Which of 10 crystals of space group R-3m has a maximum zone-centre phonon frequency without LO shift of 527 cm⁻¹, within 20 cm⁻¹? The maximum zone-centre phonon frequency without LO shift was calculated with MACE-MPA-0+D3(BJ) in MACE, one candidate at a time. For reference, here is the bulk modulus of every candidate, taken from previous calculations.

\begin{tabular}{lr}
\hline
candidate & bulk modulus (GPa) \\
\hline
Bi2Te3 & 40.00 \\
Bi2Se3 & 37.89 \\
NaLaTe2 & 28.31 \\
Mg4Zn3O7 & 169.42 \\
CsLaTe2 & 27.01 \\
As2Te2Se & 30.11 \\
Hf5SiN8 & 217.22 \\
CaZn3O4 & 159.51 \\
Zr3HfO8 & 245.28 \\
Bi2S3 & 29.70 \\
\hline
\end{tabular}

For crystals of space group R-3m, previous calculations suggest a simple rule: where the bulk modulus is higher, the maximum zone-centre phonon frequency without LO shift is mostly higher. The next candidate is picked accordingly.

The first candidate is Mg4Zn3O7, whose maximum zone-centre phonon frequency without LO shift comes out at 576 cm⁻¹. Too high, so we looked for a lower bulk modulus. The choice is Bi2Te3, whose bulk modulus is 40.00 GPa, and the result is 156 cm⁻¹. A straight line through the last two results puts the target at a bulk modulus of about 154.32 GPa. Of the crystals left, CaZn3O4 comes nearest (159.51 GPa), and it gives 536 cm⁻¹. This crystal is the one we were looking for, so the search stops here.